To find the pressure for which the volume per atom of NiPdGe2 (P2_1/m) equals 14.17 Å³ within 0.05 Å³, we run a series of r2SCAN calculations in the unnamed code. The choice is restricted to the settings 0, 3, 6 and 12 GPa, since runs are possible at these values only.

A first calculation at 0 GPa yields 14.75 Å³. It is well established that pressure lowers the volume per atom. With the current value too high, the sensible next choice is 3 GPa, and it yields 14.45 Å³. From a linear estimate based on the last two runs, the target lies at about 5.8 GPa. Running at 6 GPa, the nearest available setting, yields 14.19 Å³. This meets the tolerance, and the search ends here, having taken three runs in total.

The following table brings together each of the runs described above, kept in their original order.

```
pressure (GPa)  volume per atom (Å³)
0                              14.75
3                              14.45
6                              14.19
```